# Ni2Pd (C2/c): matching a target volume per atom by adjusting the biaxial strain in the (010) plane

The question here is at which biaxial strain in the (010) plane the volume per atom of Ni2Pd (C2/c) reaches 12.21 Å³, within 0.02 Å³. We answer it with PET-OMat-S calculations in UPET. Runs can be done at -1.6, -0.8, 0, +0.8 and +1.6 %, but not at any setting in between or beyond.

At 0 %, the first result is 12.41 Å³. The current result is too high. Given that stretching a crystal usually gives it more volume, the setting −1.6 % is the sensible next step, and it yields 12.20 Å³.

That meets the target of 12.21 Å³. The search is complete after two runs. Between the runs, an interpolated estimate for exactly 12.21 Å³ is about −1.524 %.